Which of 11 crystals that contain neodymium has a formation energy of -2.036 eV/atom, within 0.100 eV/atom? The formation energy is calculated for one candidate at a time with PBEsol in the unnamed code. The table lists the volume per atom of each candidate as obtained in earlier calculations.

```
candidate          volume per atom (Å³)
NdCdPd (P-62m)                     22.2
NdSm (NiAs type)                   32.2
Nd2PtO4 (Fmmm)                     14.2
PaBa2NdO6 (Fm-3m)                  17.4
NdFeAsO (P4/nmm)                   15.4
NdAl2BO6 (R32)                      9.7
NdBC (I4mm)                        15.3
NdSmMg2 (Heusler)                  29.3
Nd2CoO4 (Fmmm)                     12.1
CaNdMg4 (F-43m)                    27.4
Li2NdSm (Heusler)                  28.0
```

The choice is guided by earlier results for crystals that contain neodymium, in which the formation energy is mostly higher where the volume per atom is larger.

The first candidate, CaNdMg4, gives a formation energy of -0.084 eV/atom. The value is too high. NdFeAsO is calculated next, because its volume per atom of 15.4 Å³ is smaller. The result is -1.800 eV/atom. A straight line through the last two results puts the target at a volume per atom of about 13.7 Å³. Of those left, Nd2PtO4 comes nearest (14.2 Å³) and gives -2.105 eV/atom. It is thus the crystal sought, found after three runs.